### The share of Pt replaced by Pd at which Pt2Ge (P-62m) reaches a target mean nearest-neighbour distance

For Pt2Ge (P-62m), we search for the share of Pt replaced by Pd that brings the mean nearest-neighbour distance to 2.506 Å. A result within 0.002 Å counts as a match. The method is r2SCAN, and the program is VASP 6.6.1. Only the following settings are possible for the runs: 0, 33.3, 66.7, 83.3 and 100 %.

The first result, at 83.3 %, is 2.519 Å.

That is too high. To find out which way to go, we make a second run at 33.3 %. The result is 2.506 Å.

That is close enough to the target of 2.506 Å. The search stops here.